The biaxial strain in the (001) plane is varied for PtSn4 (Ccce). The aim is a strain normal to the plane of 0.829 %, with a tolerance of 0.200 %. MACE computes each run with MACE-MPA-0. The available settings are -2, -1, +1 and +2 %. No others can be used.

The search begins at -2 %. This gives 1.753 %. The value so far is too high. We know that a crystal that is stretched in a plane usually gets thinner across it. The next setting is therefore -1 %. It gives 0.858 %. That lies within the tolerance. The search took two runs.